## Setting the strain along [110] under uniaxial stress to reach a target uniaxial stress in CaTi2PbO6 (P4mm)

This section finds the strain along [110] under uniaxial stress that gives CaTi2PbO6 (P4mm) a uniaxial stress of -2.15 GPa, within 0.40 GPa. All runs used PET-OMAD-S as implemented in UPET 0.3.1. Only -2.4, -1.2, +1.2 and +2.4 % are available as settings for the runs.

Starting at +2.4 %, we obtain 4.62 GPa. The current result is too high. Because more stretching needs more tensile stress, the search moved to -1.2 %, which gave -1.96 GPa. The result is close enough to -2.15 GPa, so no further runs were needed.